The problem is to find the pressure at which the band gap of ZrO2 (fluorite) reaches 3.87 eV, within 0.01 eV. Calculations with r2SCAN in VASP 6.6.1 are used to answer it. The search is restricted to the settings at which runs can be performed, namely 0, 4, 8, 12 and 16 GPa.

Starting at 12 GPa, we obtain 4.00 eV. This is too high. With a single run the direction is not yet known, so a second run is made at 8 GPa. It gives 3.96 eV. A straight line through the last two runs reaches the target at about −1.0 GPa. The nearest available setting is 0 GPa, which gives 3.87 eV. This agrees with the target within the tolerance, and the search concludes.